Candidates come from a set of 11 crystals that contain oxygen, and LDA calculations in GPAW give the band gap of each in turn until one reaches 2.547 eV, within 0.100 eV.

The table below collects the formation energy of the candidates from earlier calculations.

| candidate | structure | formation energy (eV/atom) |
|---|---|---|
| In2Si3O9 | P6_3/mcm | -2.5624 |
| MgZnO2 | Pmc2_1 | -2.3202 |
| Na2Ta2S5O | I4/mmm | -1.2738 |
| MgTiO3 | I4/mcm | -3.0586 |
| Ba3ZrHf2O9 | P4/mmm | -3.7034 |
| BeMoO4 | F-43m | -2.5012 |
| Ba4ZrHf3O12 | Im-3m | -3.7058 |
| SrCaRu2O6 | Imm2 | -2.1729 |
| V2CO | R-3m | -1.3796 |
| LaLuV2O8 | I-4m2 | -3.2942 |
| TiSiO4 | I-4m2 | -3.1503 |

The choice follows a trend in earlier results for crystals that contain oxygen: where the formation energy is higher, the band gap is mostly smaller.

We start with LaLuV2O8, which gives 2.944 eV.

Since the value is too high, the next choice is MgTiO3, with a higher formation energy of -3.0586 eV/atom. The calculation returns 2.141 eV.

A straight line through the last two results puts the target at a formation energy of about -3.1777 eV/atom. Of the remaining candidates, TiSiO4 comes nearest (-3.1503 eV/atom) and gives 2.167 eV.

The search closes without a result after three runs. To reach 2.547 eV, the crystal needs formation energy between -3.2942 eV/atom and -3.1503 eV/atom, according to the results so far and the search rule. The untried candidates all fall outside that range. Of the computed crystals, TiSiO4 gives the closest value, 2.167 eV.